For SiC (wurtzite), I'm looking for the biaxial strain in the (10-10) plane that gives a density of 3.17 g/cm³ ± 0.01 g/cm³, using Tersoff in LAMMPS. Calculations were possible at 0, +1.5, +3 and +4.5 %, and at no other settings.

At 0 % the result is 3.21 g/cm³. Stretching a crystal usually lowers its density. Given that the value is too high, +1.5 % is the sensible next setting, and it gives 3.14 g/cm³. The target of 3.17 g/cm³ lies between the results for 0 % and +1.5 %, which are neighbouring settings, but neither result is within the tolerance. The closest is +1.5 %, with 3.14 g/cm³. A straight line between the two results reaches the target at about +0.9 %.